Search among films with (100) faces that contain oxygen for a given electron affinity

One candidate at a time, PBEsol calculations in VASP give the electron affinity of 8 films with (100) faces that contain oxygen, until one reaches 4.830 eV within 0.090 eV. Earlier calculations provide the band gaps below for the candidates.

| candidate | crystal structure | film | band gap (eV) |
|---|---|---|---|
| TaNO(100) | C2/m | 18.6 Å | 2.15 |
| SrZrO3(100) | Pnma | 8.7 Å | 3.57 |
| PbO2(100) | rutile | 10.0 Å | 0.45 |
| Al2O3(100) | – | 12 Å, Al at the surface | 4.38 |
| In2O3(100) | Pbcn | 11.9 Å | 1.00 |
| YTaO4(100) | P2_1 | 10.2 Å | 2.94 |
| LaInO3(100) | Pnma | 8.9 Å | 2.13 |
| ZrSiO4(100) | I-4m2 | 3.7 Å | 3.78 |

For films with (100) faces that contain oxygen, earlier results show that a larger band gap mostly goes with a smaller electron affinity, and the choice of candidates follows this.

First, TaNO(100) is calculated: 4.712 eV. Too low, so we move to a smaller band gap: LaInO3(100), with 2.13 eV, gives 3.572 eV. Against the rule of thumb, LaInO3(100) moved the result away from the target. The band gap is not all that counts, and the search goes on. To raise the result, In2O3(100) is chosen for its smaller band gap of 1.00 eV. It gives 4.891 eV. This is within tolerance of the target, 4.830 eV, so this crystal is the one sought. The search took three runs.